Question for this entry: which of the 10 crystals that contain carbon reaches a c-axis phonon-limited resistivity at 300 K of 29.9 μΩ cm (within 2.0 μΩ cm)? Each candidate gets its own PBEsol calculation in the unnamed code. The Drude plasma energy for every candidate is known from previous runs. Here they are:

```
candidate        Drude plasma energy (eV)
Ti2AlC (R-3m)                        3.58
Zr3C2 (P-3m1)                        3.37
WMoC (P3m1)                          6.76
Zr2NbCN2 (P3m1)                      6.50
HfTi2CN2 (I4mm)                      5.78
TaVMoC2 (R3m)                        5.55
Ti2C (R-3m)                          3.68
Nb2GaC (R3m)                         4.59
Hf3C2N (I4/mmm)                      5.68
Hf2CN (R3m)                          4.27
```

I go by a trend among crystals that contain carbon: a higher Drude plasma energy usually comes with a lower c-axis phonon-limited resistivity at 300 K.

First run: Zr2NbCN2, with a c-axis phonon-limited resistivity at 300 K of 22.9 μΩ cm. The result is below the target, so I picked HfTi2CN2, with a lower Drude plasma energy of 5.78 eV. Result: 29.2 μΩ cm. Good enough: this crystal meets the target, and it took two runs.